## Screening films with (11-20) faces for a chosen surface energy

We have 8 films with (11-20) faces, and we want the one whose surface energy comes to 0.785 J/m², give or take 0.040 J/m². Each candidate gets its own PET-OMat-S calculation in UPET 0.3.1.

Each candidate's mean nearest-neighbour distance is already known from earlier calculations, and the table collects them:

| candidate | crystal structure | film | mean nearest-neighbour distance (Å) |
|---|---|---|---|
| NaCuAs(11-20) | P6_3/mmc | 4.1 Å | 2.495 |
| SrHfSb2(11-20) | R-3m | 6.3 Å | 2.967 |
| MgCd2Te2Se(11-20) | P3m1 | 6.8 Å | 2.691 |
| AlP(11-20) | wurtzite | 11.7 Å | 2.349 |
| NiSnAs2(11-20) | R3m | 8.0 Å | 2.462 |
| AlIn4As2P3(11-20) | R3m | 8.3 Å | 2.521 |
| YNbBe2Si2(11-20) | P-3m1 | 5.6 Å | 2.398 |
| Al2CO(11-20) | P-6m2 | 3.5 Å | 1.907 |

Among films with (11-20) faces, earlier results show that a larger mean nearest-neighbour distance mostly comes with a lower surface energy. This guides which candidate we try next. Starting with SrHfSb2(11-20), the surface energy is 0.721 J/m². This is below the target. The next crystal is AlIn4As2P3(11-20), whose mean nearest-neighbour distance of 2.521 Å is smaller. It gives 0.501 J/m². That went the wrong way: AlIn4As2P3(11-20) took us away from the target. The mean nearest-neighbour distance is only a rough guide. With the value below the target, AlP(11-20) is tried next for its smaller mean nearest-neighbour distance of 2.349 Å. The result is 0.803 J/m². So this crystal is the one we wanted, and we are done.